The task is to find which of 12 crystals of three elements has a band gap of 2.1 eV, within 0.1 eV. For this, the band gap of one candidate after another is calculated with HSE06+D3(BJ)-ATM, using the unnamed plane-wave code. For the relaxation of the crystal structures, which was done before these calculations, PBE had been used.

Each candidate has a known mean atomic mass, and these values are listed in the following table.

```
candidate          mean atomic mass (u)
Mg4As2O9 (P-3)                       26
Ga2SbP (Pmc2_1)                      73
Hf3TiO8 (I-42m)                      59
AgGaS2 (I-42d)                       60
SmSbTe (P4/nmm)                     133
BaTiO3 (P6_3/mmc)                    47
AlIn6N7 (C2/m)                       58
Sc3Al2N5 (Immm)                      26
Li8S3O (Pm-3m)                       14
In2WO6 (P4_2/mnm)                    57
Zr2N2O (P2_1/m)                      45
AlCuO2 (P6_3/mmc)                    31
```

In earlier results for crystals of three elements, crystals with a higher mean atomic mass mostly showed a smaller band gap. Candidates are therefore picked with this trend in mind. The calculation is first made for Ga2SbP, giving 0.8 eV. This result is too low, so a crystal with a lower mean atomic mass is chosen next: Zr2N2O, whose mean atomic mass is 45 u. It gives 2.1 eV. Since the result is close enough to the target, 2.1 eV, this crystal is taken as the answer.